For Si3As4 (P-43m), the strain along [111] under uniaxial stress giving a volume per atom of 21.00 Å³, within 0.03 Å³, was sought. The runs used r2SCAN in VASP. Runs were available for -4.5, -3, -1.5 and 0 %, and only for these.

The first run, at 0 %, gave 21.60 Å³.

The result up to this point was too high, and stretching a crystal usually gives it more volume. The search accordingly moved to -3 %, where the value was 21.19 Å³.

A linear estimate from the last two runs put the target at about -4.4 %. The run was made at -4.5 %, the closest setting available, and gave 21.01 Å³.

This lay close enough to 21.00 Å³, and the search was ended after three runs.

The runs described above are listed below in the order in which they were carried out.

```json
[
  {"strain (%)": 0, "volume per atom (Å³)": 21.60},
  {"strain (%)": -3, "volume per atom (Å³)": 21.19},
  {"strain (%)": -4.5, "volume per atom (Å³)": 21.01}
]
```